Among 12 crystals of four elements, we seek one with a Young's modulus of 100 GPa ± 5 GPa, computing candidates in turn with SevenNet-0 using SevenNet 0.13.0.

The volume per atom of each candidate is known from earlier calculations, as listed below.

| candidate | structure | volume per atom (Å³) |
|---|---|---|
| NiRuSiGe | P2_1/m | 13.772 |
| Zr2NbMn8Al | P3m1 | 13.595 |
| Al2Ga4AsN5 | P3m1 | 13.090 |
| AlInCu2O4 | P2/m | 12.234 |
| MgZnGe2O6 | R3 | 10.220 |
| LiFeSnO4 | I-4m2 | 11.659 |
| MnCoNi5Cu | Pmmm | 11.098 |
| Si5Ge3SnC3 | Cm | 15.761 |
| NaBiTeSe | R3m | 30.582 |
| Gd2GaAu2Sb | P-6m2 | 23.353 |
| LaTiAl2O6 | P4/mmm | 10.242 |
| AlCuSnO4 | Imma | 11.355 |

Earlier results show that crystals of four elements with a larger volume per atom mostly have a lower Young's modulus. The selection follows this trend.

For Zr2NbMn8Al, the first candidate, the Young's modulus is 82 GPa. Since the value lies below the target, we turn to LiFeSnO4, whose volume per atom is smaller at 11.659 Å³. It gives 97 GPa. This crystal fulfils the requirement, and the search is complete after two runs.